## Locating the pressure at which Ti5Nb2C3N4 (R3m) attains a prescribed lattice parameter a

Calculations with PBE in VASP 6.6.1 are used to determine the pressure at which Ti5Nb2C3N4 (R3m) attains a lattice parameter a of 3.03 Å, to within 0.01 Å. Runs are possible at no settings other than 0, 4, 8 and 16 GPa, so the question can be answered only to within the spacing of this set.

Starting at 4 GPa, one obtains 3.05 Å. It is known that pressure usually shortens the lattice parameters. With the current value too high, this fixes the side on which the search must continue, and the run with 16 GPa returned 3.01 Å. On a linear estimate based on the last two runs the target lies at roughly 10.0 GPa. Of the settings available, 8 GPa comes closest, and there the result is 3.03 Å. The result falls within the tolerance of the target, and the search is complete after three runs.